Biaxial strain in its plane needed for a chosen mean nearest-neighbour distance in PtO2 (single layer)

This search uses MACE-MPA-0+D3(BJ) in MACE to find out at which biaxial strain in its plane the mean nearest-neighbour distance of PtO2 (single layer) comes to 2.0502 Å, within 0.0010 Å. Runs can be done only at -1.6, -0.8, 0, +0.8 and +1.6 %, and at no other settings.

Run one is at 0 % and comes out at 2.0605 Å. The current value is too high. It is known that stretching a crystal usually moves its atoms apart, so -1.6 % is the sensible next setting. It gives 2.0503 Å. That falls within tolerance, which finishes the search in two runs.